To find the crystal among 13 sheets that contain sulfur whose electron affinity is 4.51 eV, within 0.05 eV, the candidates were calculated one by one with GPAW at the MS2 level. Before these calculations, the structures of the crystals had been relaxed with a different method, PBE+D3(BJ).

Earlier calculations provide the band gap of all the candidates, and these values are collected in the following table.

| candidate | form | band gap (eV) |
|---|---|---|
| HfS2 | single layer | 1.462 |
| HfSeS | 4 layers | 0.624 |
| GaInSeS | 3 layers | 1.277 |
| WMoS4 | single layer | 1.811 |
| Al2SeS | single layer | 2.408 |
| GaSBr | 2 layers | 1.785 |
| MoS2 | turned 180°, S over S | 1.557 |
| WS2 | single layer | 1.972 |
| PtS2 | turned 180°, S over S | 1.647 |
| InS | turned 180°, S over S | 1.873 |
| GaS | turned 180°, S over Ga | 2.273 |
| Sb2S3 | 2 layers | 0.561 |
| SnS2 | parallel, S over Sn | 1.741 |

For sheets that contain sulfur, earlier results indicate that a larger band gap usually goes together with a smaller electron affinity. This helped in deciding which candidate to try.

1. I started with SnS2, and its electron affinity comes out as 5.27 eV.
2. The value is above the target, so the search moves to a candidate with a larger band gap. This is Al2SeS, whose band gap is 2.408 eV, and it gives 3.95 eV.
3. From a linear estimate based on the last two results, the target lies at a band gap of about 2.125 eV. I therefore chose GaS, the nearest remaining candidate with 2.273 eV, which gives 3.91 eV.
4. Contrary to the rule of thumb, the result for GaS went away from the target, showing that the band gap is not all that counts, and so the search carries on. Because the last result is too low, GaSBr was taken next, as its band gap of 1.785 eV is smaller, and the calculation gives 4.87 eV.
5. A linear estimate from the last two results places the target near a band gap of 1.968 eV. Among the candidates left, WS2 is closest at 1.972 eV, and its result is 3.87 eV.
6. The last two results give a straight line that reaches the target at a band gap of roughly 1.852 eV, and InS, whose band gap of 1.873 eV is nearest among those left, gives 4.51 eV.

As this falls within the allowed deviation from 4.51 eV, this crystal is the one that was sought, and the search stopped here.